Among 17 crystals that contain lithium I want to find one with a formation energy of -2.25 eV/atom, within 0.10 eV/atom. The formation energy is computed with SevenNet-0 in SevenNet 0.13.0 for one candidate after another.

For each candidate the volume per atom is already available from earlier calculations. I list them here.

| candidate | structure | volume per atom (Å³) |
|---|---|---|
| LiInTe2 | R3m | 33.3 |
| LiY3Cd2Pd2 | R-3m | 24.1 |
| LiCdF3 | cubic perovskite | 17.2 |
| Li5NbO5 | C2/m | 10.1 |
| LiIn3Co6Sb3 | P-6m2 | 16.0 |
| LiNbS2 | P-6m2 | 16.0 |
| LiCuO2 | C2/m | 9.8 |
| LiCoIrSi | F-43m | 11.6 |
| LiBiI4 | Imma | 41.5 |
| RbLiTa2O6 | Pmm2 | 13.2 |
| Li2Cu4BiAsO8 | P4mm | 12.4 |
| LiF | rock salt | 8.5 |
| LiAu | CsCl type | 15.4 |
| LiBiO3 | R-3 | 13.1 |
| Li2Ag2SO | Immm | 18.0 |
| CsLiNb2O6 | R32 | 13.6 |
| BaCaLi2Zn2 | Amm2 | 26.0 |

For crystals that contain lithium, I know from earlier results that the formation energy mostly rises with the volume per atom. Where I need a higher formation energy, I pick a candidate whose volume per atom is larger.

For RbLiTa2O6, the first candidate, I find -2.64 eV/atom.

Too low, then. I move to LiCdF3, whose volume per atom is larger at 17.2 Å³, and get -2.11 eV/atom.

That is too high, so I turn to a crystal with a smaller volume per atom: LiNbS2, at 16.0 Å³. It gives -1.03 eV/atom.

Contrary to what the rule of thumb suggests, LiNbS2 is further from the target than before. The volume per atom alone does not settle the matter, so I go on. Since the value lies above the target, I choose a crystal with a smaller volume per atom. This is CsLiNb2O6 (13.6 Å³), which gives -2.26 eV/atom.

The crystal I was looking for is CsLiNb2O6, with -2.26 eV/atom.